Target: a mean nearest-neighbour distance of 2.451 Å for Al3Ga2As3P2 (Cm), within 0.002 Å. Setting: biaxial strain in the (001) plane. Method: PBE in VASP 6.6.1. For this, the options are 0, +1.2, +2.4 and +3.6 %, with nothing outside that list.

Run one is at 0 % and comes out at 2.418 Å. The value so far is too low. Since stretching a crystal usually moves its atoms apart, the next run uses +1.2 %, which gives 2.429 Å. Drawing a straight line through the last two results puts the target near +3.6 %. We run the nearest available setting, +3.6 %, and get 2.450 Å. This is close enough to 2.451 Å, and the search ends.